The question here is what biaxial strain in the (001) plane brings the volume per atom of RhRu5 (C2/m) to 13.97 Å³, within 0.03 Å³. Runs with r2SCAN in VASP 6.6.1 are used to find it. The settings covered by the runs are 0, +0.8, +1.6 and +2.4 %. No other settings can be checked with this data.

A first run is made at 0 %. It gives 13.63 Å³. The value so far is too low. Since stretching a crystal usually gives it more volume, the next run uses +1.6 %, which gives 13.97 Å³. That lies close enough to the target of 13.97 Å³, so no further runs are needed.